## Matching a set formation energy within a group of crystals that contain sulfur

The task is to find a crystal among 14 crystals that contain sulfur whose formation energy is −0.645 eV/atom. A deviation of 0.030 eV/atom is allowed. We calculate one candidate after another with rev-vdW-DF2 in Quantum ESPRESSO. We start from known values. The table shows the volume per atom of each candidate, taken from earlier calculations.

| candidate | volume per atom (Å³) |
|---|---|
| Si2PbS (Cm) | 24.85 |
| Mo4Te2Se3S3 (P3m1) | 20.69 |
| Hg3Bi2S2Cl8 (C2/m) | 26.95 |
| WTeS (P6_3mc) | 21.32 |
| Sn4Se3S (Pmm2) | 26.83 |
| WSeS (P-3m1) | 19.63 |
| Pt2Te2SeS (Pm) | 21.88 |
| Mo4Te5Se2S (Cm) | 23.38 |
| NbW3S8 (P-6m2) | 18.28 |
| TaMoS4 (P-6m2) | 18.69 |
| NbMoSe3S (P3m1) | 20.57 |
| NbS2 (R-3m) | 19.65 |
| ZnIn2S4 (P6_3mc) | 23.06 |
| ZrHfSeS3 (P3m1) | 22.95 |

For crystals that contain sulfur, earlier results link two properties. A larger volume per atom mostly comes with a higher formation energy. We pick candidates with this in mind.

The first candidate is Si2PbS. Its formation energy comes out as 0.041 eV/atom. The result is above the target. The next candidate should have a smaller volume per atom. We take NbMoSe3S, whose volume per atom is 20.57 Å³. It gives −0.864 eV/atom. By a straight line through the last two results, we need a volume per atom of about 21.61 Å³. Pt2Te2SeS has 21.88 Å³, the nearest value left. Its result is −0.348 eV/atom. Draw a straight line through the last two points. It meets the target at a volume per atom of about 21.13 Å³. We take WTeS, with 21.32 Å³, which gives −0.430 eV/atom. This is too high. So we pick a crystal with a smaller volume per atom: Mo4Te2Se3S3, with 20.69 Å³. It gives −0.651 eV/atom. The tolerance is met. We have found the crystal we were looking for.